### Picking a crystal by its basal-plane Drude plasma energy from crystals of two elements

The task is to find, among 14 crystals of two elements, a crystal whose basal-plane Drude plasma energy is 8.0 eV within 0.2 eV. I run PBE in FLEUR MaX-R8.1 for one candidate after another. All calculations start from structures relaxed with another method, PBEsol. The table below lists the Fermi velocity of each candidate, taken from earlier calculations.

```
candidate,mean Fermi velocity (×10⁵ m/s)
ZnPt (P4/mmm),11.73
GaAg (WC type),11.74
AuPt (P4/mmm),5.16
LiPd (WC type),7.50
TiH2 (I4/mmm),2.52
NbRh (P4/mmm),6.21
CdPd (WC type),7.92
TiAl (WC type),2.95
MoP (WC type),6.29
ZnPt (WC type),7.18
NiCu (R-3m),3.52
AgAu (P4/mmm),12.06
TiAl (P4/mmm),3.76
HfH2 (I4/mmm),5.04
```

I choose the candidates using a trend from earlier results: among crystals of two elements, the basal-plane Drude plasma energy is mostly higher where the Fermi velocity is higher.

Starting with AgAu, I find 8.5 eV.

The result is above the target. I therefore choose ZnPt (P4/mmm), with a lower Fermi velocity of 11.73 ×10⁵ m/s, and get 6.8 eV.

Since the value is too low, I move to GaAg, whose Fermi velocity is higher at 11.74 ×10⁵ m/s. The result is 7.7 eV.

After three runs, I have not found the crystal I am looking for. The results so far and the rule that guided the search put its Fermi velocity between 11.74 ×10⁵ m/s and 12.06 ×10⁵ m/s, but none of the candidates I have not yet tried falls in that range. The closest result was for GaAg, at 7.7 eV.